**Targeting a specified density in HfTiW2Mo2 (Imm2) through control of biaxial strain in the (001) plane**

This search seeks the biaxial strain in the (001) plane for which HfTiW2Mo2 (Imm2) has a density of 12.74 g/cm³, with a tolerance of 0.02 g/cm³. Each run is a WC calculation performed in SIESTA. Calculations are available only at the following settings: -2, -1, 0, +1 and +2 %.

Starting at -1 %, one obtains 12.64 g/cm³.

The result up to this point is too low. Given that stretching a crystal usually lowers its density, the setting -2 % is examined next. It gives 12.75 g/cm³.

This is within the tolerance around the target, and no further runs are needed. The search required two runs in total.

Exactly 12.74 g/cm³ would, by interpolation between the runs, correspond to a setting of about -1.91 %.